The aim is to find, among 12 crystals of four elements, a crystal whose band gap is 0.87 eV to within 0.05 eV. Each candidate is calculated in turn with LDA using CP2K.

The mean atomic mass, known beforehand for all candidates, is given in the table below.

```
candidate    structure  mean atomic mass (u)
Sc2InBiTe6          Pm                 117.9
Al2Ga4As3P3      P-4m2                  54.2
Al2Ga2SbAs3         Pm                  67.5
AlGaInTe3         C2/m                  99.1
Ga2InSb2P         P3m1                  88.1
Tl2GePbTe2         R3m                 157.3
Y2Sc5InN8         C222                  39.3
Al3Ga2As2P3        R3m                  46.3
SnBiSbTe4          R3m                 137.1
GeSnSb8Te14       P2/m                 123.0
Ge6Te2Se3S          Pm                  80.0
YAl2GaN4         P-42m                  33.6
```

For crystals of four elements, earlier results show that the band gap is mostly smaller where the mean atomic mass is higher, so the search follows that trend. For the first candidate, SnBiSbTe4, the calculated band gap is 0.00 eV. The value falls short, so the next choice is Ge6Te2Se3S, whose mean atomic mass of 80.0 u is lower. Its result is 0.22 eV. Being too low, this calls for a candidate with a mean atomic mass that is lower. Y2Sc5InN8, at 39.3 u, gives 0.32 eV. The result is too low, so a crystal whose mean atomic mass is lower comes next. That is YAl2GaN4 (33.6 u), which gives 2.00 eV. Unfortunately this one ends without a hit. Every result so far, read together with the rule that steered the search, points to a mean atomic mass between 33.6 u and 39.3 u, and none of the candidates we haven't tried yet lies in that range. For the record, Y2Sc5InN8 came closest to 0.87 eV with 0.32 eV.